# Which biaxial strain in its plane gives Zr2SeS3 (single layer) the wanted band gap

The question is at which biaxial strain in its plane the band gap of Zr2SeS3 (single layer) reaches 1.981 eV, within 0.006 eV. I answered it with GLLB-SC calculations in GPAW. These values rest on structures relaxed with r2SCAN. Settings other than -0.8, 0, +0.8 and +1.6 % cannot be run.

At +0.8 %, the first run gives 2.087 eV. This is above the target, and the direction is not yet known. A second run at 0 % gives 2.063 eV. The last step went the right way but not far enough, so the next run is at -0.8 %, further on. It gives 1.980 eV. This lies within the tolerance of the target, which ends the search. By interpolation, the exact target of 1.981 eV lies at about -0.790 %.

The runs above, in the order they were done:

| strain (%) | band gap (eV) |
|---|---|
| 0.8 | 2.087 |
| 0 | 2.063 |
| -0.8 | 1.980 |